**BiSbTeSe2 (R3m): which biaxial strain in the (0001) plane gave the minimum direct gap we were after**

We wanted to find the biaxial strain in the (0001) plane at which BiSbTeSe2 (R3m) had a minimum direct gap of 0.278 eV, give or take 0.007 eV. For that we ran LDA (VWN) in FLEUR MaX-R8.1. Before any of this, the crystal structures had been relaxed with PBE+D3(BJ). Only the settings -1.2, 0, +1.2 and +2.4 % are admissible for the calculations.

At 0 %, the starting point, the calculation gave 0.266 eV. The value so far was too low. One point could not tell us the direction, so a second run at -1.2 % was needed, and it gave 0.299 eV. We ran out of settings without a match. The neighbouring settings -1.2 % and 0 % bracketed 0.278 eV, yet both results missed the tolerance. Of the two, 0 % came closest, at 0.266 eV. Drawing a straight line between them put the target at roughly -0.4 %.